### Search over pressure for a chosen mean nearest-neighbour distance of Sc3Si2N3O4 (I-4m2)

The target is a mean nearest-neighbour distance of 1.893 Å for Sc3Si2N3O4 (I-4m2), with a tolerance of 0.001 Å. The setting varied is the pressure. Each run uses PBEsol in VASP. Calculations are available only at 0, 2.5, 5, 7.5 and 10 GPa.

The starting point is 0 GPa. There the value is 1.911 Å. A result that is too high calls for a change of setting. The change is chosen because pressure usually brings the atoms closer together. 5 GPa is taken next. It yields 1.899 Å. The last two runs define a straight line. It meets the target at about 7.5 GPa. The next run is at 7.5 GPa, the nearest available setting, and gives 1.893 Å. The result matches the target of 1.893 Å within the tolerance. No further run is needed.

All runs are collected in the following table. They appear in the order in which they were carried out.

```
pressure (GPa)  mean nearest-neighbour distance (Å)
0                                             1.911
5                                             1.899
7.5                                           1.893
```